This page records a search for the thickness of a film with (110) faces that gives LiCl (rock salt) a mean nearest-neighbour distance of 2.472 Å, within 0.009 Å. All runs were made with PBEsol in the unnamed code. Only the settings 3.6, 8.9, 14.3 and 19.7 Å can be used for the runs.

First, 8.9 Å is tried. This gives 2.428 Å. This is too low, and with one run it is not yet known which way to go. A second run is made at 14.3 Å, giving 2.438 Å.

The search is continued in the same direction, to 19.7 Å. This gives 2.466 Å. Since the tolerance is satisfied, the search stops at this point, after three runs.